At what strain along [0001] under uniaxial stress does Ti3Al (P6_3/mmc) reach a mean nearest-neighbour distance of 2.8847 Å, within 0.0007 Å? I worked it out with EAM calculations in LAMMPS 22 Jul 2025. My runs are limited to -0.5, 0, +0.5 and +1 %, with nothing in between.

My first run was at 0 %, which gives 2.8894 Å. This is above the target, but one run isn't enough to know where to go, so the second run was at +1 %, giving 2.8825 Å. Linearly, the last two runs point to about +0.68 %. I used +0.5 %, the nearest available setting, which comes out at 2.8860 Å. So the search ends without a match. The neighbours +0.5 % and +1 % straddle 2.8847 Å, and neither is close enough. I would report +0.5 %, which gave 2.8860 Å, and note that a linear estimate places the target near +0.69 %.